Candidates come from a set of 11 crystals of space group P3m1 that contain tellurium, and LDA calculations in CP2K give the lattice parameter a of each in turn until one reaches 4.52 Å, within 0.02 Å. The following table gives the mean atomic mass of the candidates, known before the search.

```json
[
  {"candidate": "AgInTe2", "mean atomic mass (u)": 119.47},
  {"candidate": "Ge2Sb2Te5", "mean atomic mass (u)": 114.09},
  {"candidate": "BiSbTe2", "mean atomic mass (u)": 146.48},
  {"candidate": "HgPbTe2", "mean atomic mass (u)": 165.75},
  {"candidate": "ScInTe3", "mean atomic mass (u)": 108.52},
  {"candidate": "ScAlTe3", "mean atomic mass (u)": 90.95},
  {"candidate": "Mo2TeSe3", "mean atomic mass (u)": 92.74},
  {"candidate": "ZnPbTe2", "mean atomic mass (u)": 131.94},
  {"candidate": "VGe2SbTe5", "mean atomic mass (u)": 106.22},
  {"candidate": "CuHgTeS", "mean atomic mass (u)": 105.95},
  {"candidate": "ScGaTe3", "mean atomic mass (u)": 99.50}
]
```

The search draws on earlier results for crystals of space group P3m1 that contain tellurium, which show that a higher mean atomic mass mostly comes with a larger lattice parameter a.

1. We start with ScAlTe3, which gives 4.07 Å.
2. The result lies below the target. We move to a higher mean atomic mass and take Ge2Sb2Te5 (114.09 u), which yields 4.20 Å.
3. Since the value is too low, the next choice is ZnPbTe2, with a higher mean atomic mass of 131.94 u. The calculation returns 4.29 Å.
4. This is too low, so the next candidate has a higher mean atomic mass: BiSbTe2, at 146.48 u. It gives 4.35 Å.
5. Too low, so we turn to HgPbTe2, whose mean atomic mass of 165.75 u is higher. It gives 4.52 Å.

That identifies the crystal in question, which ends the search after five runs.